Finding the biaxial strain in the (010) plane that gives Ga2O3 (C2/m) a chosen electronic permittivity

Using PBEsol in the unnamed plane-wave code, we look for the biaxial strain in the (010) plane that brings the electronic permittivity of Ga2O3 (C2/m) to 4.238, within 0.008. The runs can only be made at the following settings: -1.5, 0, +1.5 and +3 %.

At -1.5 %, the first run gives a value of 4.140.

The first run was made at an extreme setting, and the result was below the target. This leaves settings on one side only. We therefore try +1.5 % next and obtain 4.234. That is close enough to 4.238, and no further runs are needed.